Steering the in-plane stress of Sr3HfTi2O9 (P4/mmm) with the biaxial strain in the (110) plane

At what biaxial strain in the (110) plane does the in-plane stress of Sr3HfTi2O9 (P4/mmm) reach -6.64 GPa, within 0.60 GPa? Calculations with r2SCAN in VASP 6.6.1 answer the question. Runs were possible at a fixed set of values, namely -1.6, -0.8, +0.8 and +1.6 %.

We start at -0.8 %. The result is -3.10 GPa. So far the value is too high. Physics tells us that more stretching needs more tensile stress. That points the search toward -1.6 %. The run there gives -6.42 GPa. It lies within the tolerance of the target. No further run is needed.